Exercise: which of 10 bromine-doped crystals has a substitution energy of 2.02 eV, within 0.10 eV? The substitution energy is calculated one candidate at a time with PBEsol in the unnamed plane-wave code. The distance to the site's neighbours of each candidate is known from earlier calculations and is listed below.

| candidate | crystal structure | defect | mean distance to neighbours (Å) |
|---|---|---|---|
| Ag2HgSnSe2S2 | C2 | Br-doped, cell of 32 atoms | 2.870 |
| CdAg2SnSe2S2 | Fmm2 | Br-doped, cell of 32 atoms | 2.862 |
| Cd4Te3S | Pmm2 | Br-doped, cell of 32 atoms | 2.908 |
| MgO2 | Pa-3 | Br-doped, cell of 48 atoms | 2.192 |
| Zn2TeSe | P2 | Br-doped, cell of 24 atoms | 2.990 |
| MnCdTe2 | Cm | Br-doped, cell of 32 atoms | 2.806 |
| CuCSN | R3m | Br-doped, cell of 32 atoms | 1.786 |
| ZnS | P6_3mc | Br-doped, cell of 32 atoms | 2.629 |
| CuInS2 | P-4m2 | Br-doped, cell of 32 atoms | 2.764 |
| Mg4TeS3 | Pm | Br-doped, cell of 32 atoms | 2.777 |

The choice is guided by a trend seen in earlier results for bromine-doped crystals: a larger distance to the site's neighbours mostly comes with a lower substitution energy.

Start with Br-doped MnCdTe2. The result is 0.31 eV. The result is below target, so a smaller distance to the site's neighbours is called for. Br-doped MgO2 has 2.192 Å and comes out at 3.57 eV. The value exceeds the target, so the choice moves to a larger distance to the site's neighbours. Br-doped ZnS (2.629 Å) gives 2.06 eV. This is the required crystal. The search took three runs.